Finding the pressure that gives In5As2P3 (R3m) a chosen lattice parameter a

The aim is to find the pressure at which In5As2P3 (R3m) has a lattice parameter a of 4.150 Å, within 0.006 Å. Each run is a PBEsol calculation in Quantum ESPRESSO. The available settings are 0, 1.5, 3 and 6 GPa, and no others can be run.

The first run, at 6 GPa, gives 4.102 Å. So far the result is too low. It is known that pressure usually shortens the lattice parameters. This points to 1.5 GPa as the next setting, which gives 4.181 Å. Drawing a straight line through the last two results puts the target near 3.3 GPa. The next run is at 3 GPa, the nearest setting available, and gives 4.152 Å. That lies within the tolerance around the target of 4.150 Å. The search stops here.